### Tuning the biaxial strain in the (11-20) plane to reach a chosen mean nearest-neighbour distance in SiGe6Sn (R3m)

Here is the question. At which biaxial strain in the (11-20) plane does the mean nearest-neighbour distance of SiGe6Sn (R3m) reach 2.46 Å, within 0.01 Å? We answer it with WC calculations in SIESTA. Nothing between the listed points is computed. The available settings are -1, 0, +1 and +2 %.

First try: 0 %. That gives 2.48 Å. Right now we are too high. From physics, stretching a crystal usually moves its atoms apart. So the next run should use −1 %. That run gives 2.46 Å. This meets the target 2.46 Å within the tolerance. No more runs are needed.